Using PBEsol in VASP, we calculate the lattice parameter a of one candidate after another from 10 crystals of space group I4_1/a until one comes within 0.060 Å of 5.610 Å.

The candidates, with their known mean atomic mass, are listed in the following table.

```
candidate  mean atomic mass (u)
AgTcO4                       45
NaAlH4                        9
WAsO4                        54
LaNbS4                       60
SmAsO4                       48
SrWSe4                       98
GeSnO4                       43
In4Au                       131
BaWO4                        64
YTaO4                        56
```

Within crystals of space group I4_1/a, earlier calculations suggest that a higher mean atomic mass usually comes with a larger lattice parameter a. That tendency guides which candidate is tried next.

For the first candidate, SrWSe4, the lattice parameter a comes out at 6.518 Å. The result is above the target. We therefore move to a lower mean atomic mass and take WAsO4 (54 u), which gives 5.030 Å. From the last two results, a straight line suggests a mean atomic mass of about 71 u. The remaining candidate closest to this is BaWO4 (64 u), giving 5.614 Å. This crystal is therefore the one we were looking for, and no further candidates need checking.